### Search for a target net spin moment per atom among films with (11-20) faces

Which of 15 films with (11-20) faces has a net spin moment per atom of 1.15 μB, within 0.05 μB? The net spin moment per atom is calculated for one candidate at a time with PBEsol in Quantum ESPRESSO 7.5. The density of states near the Fermi level of each candidate, known from earlier calculations, is listed below.

\begin{tabular}{lrrr}
\hline
candidate & crystal structure & film & DOS within 0.2 eV of the Fermi level (states/eV per atom) \\
\hline
CoRh(11-20) & R-3m & 7.8 Å & 1.44 \\
CrCuSe2(11-20) & R3m & 7.4 Å & 0.23 \\
TiTaSiGe(11-20) & – & 7 Å, Ge at the surface & 0.81 \\
MnSiSb2(11-20) & P3m1 & 6.0 Å & 0.42 \\
CrN(11-20) & P6\_3/mmc & 5.3 Å & 0.65 \\
CrB2(11-20) & P6/mmm & 7.4 Å & 0.60 \\
Co3Si2(11-20) & P-6m2 & 5.6 Å & 1.11 \\
Mn2Al3B10(11-20) & – & 8 Å, Mn at the surface & 0.32 \\
KTiSe2(11-20) & R3m & 5.6 Å & 0.44 \\
Fe2AsI(11-20) & P-6m2 & 3.7 Å & 1.15 \\
Cs2TiPCl(11-20) & P-6m2 & 8.5 Å & 0.49 \\
CoNiPd(11-20) & P3m1 & 5.2 Å & 1.20 \\
CoCu(11-20) & R-3m & 6.1 Å & 0.95 \\
CoPd(11-20) & R-3m & 7.9 Å & 1.19 \\
ZrCrCN(11-20) & P3m1 & 7.6 Å & 0.58 \\
\hline
\end{tabular}

The choice is guided by earlier results for films with (11-20) faces, in which the net spin moment per atom is mostly larger where the density of states near the Fermi level is higher.

For KTiSe2(11-20), the first candidate, the net spin moment per atom comes out as 0.04 μB. Too low, so the search turns to a higher density of states near the Fermi level, choosing CoRh(11-20) (1.44 states/eV per atom), which gives 1.20 μB. This crystal meets the criterion, and the search concludes after two runs.